This problem asks for the biaxial strain in the (0001) plane that brings the in-plane stress of VW2N3 (R32) to -10.553 GPa, within 2.000 GPa. Each run is an LDA calculation in VASP 6.6.1. A run may be performed at each of the settings -2.4, -1.2, +1.2 and +2.4 %, but at no other setting.

At -2.4 %, the first calculation yields -21.542 GPa. It is known that more stretching needs more tensile stress. As the value so far is too low, the next setting lies on the side this indicates, and the run at -1.2 % gives -10.156 GPa. The result agrees with the target of -10.553 GPa within the tolerance, so the search is complete after two runs.